Choosing the share of Cu replaced by Ag to tune the longitudinal speed of sound of CuSbS2 (Pnma)

Using UPET 0.3.1 and PET-MAD-S 1.6, we sought the share of Cu replaced by Ag at which the longitudinal speed of sound of CuSbS2 (Pnma) comes to 3.09 km/s, with a tolerance of 0.03 km/s. Runs are available only at 25, 50, 75 and 100 %.

The first run, at 50 %, gives 3.52 km/s. That is too high, and one run does not show which way to go, so a second run follows at 100 %. It gives 3.07 km/s. This lies close enough to the target of 3.09 km/s, and the search is complete after two runs.